We want to find the pressure at which the volume per atom of GeBiSbS4 (I-4m2) comes to 23.3 Å³, to within 0.1 Å³, using MACE-MPA-0 calculations in MACE. The available settings are 0, 2, 4, 6 and 8 GPa, and any answer must come from this list.

Our first calculation was done at 0 GPa. It gives 24.1 Å³. Our current value was too high. Physics helps here: pressure lowers the volume per atom. That fixes the side of the next setting, 4 GPa, and the run there gave 22.7 Å³. Drawing a straight line through the last two results puts the target at roughly 2.3 GPa. The next run was therefore at 2 GPa, the nearest available setting, and gives 23.3 Å³. This lies close enough to the target value of 23.3 Å³, so no further runs are needed.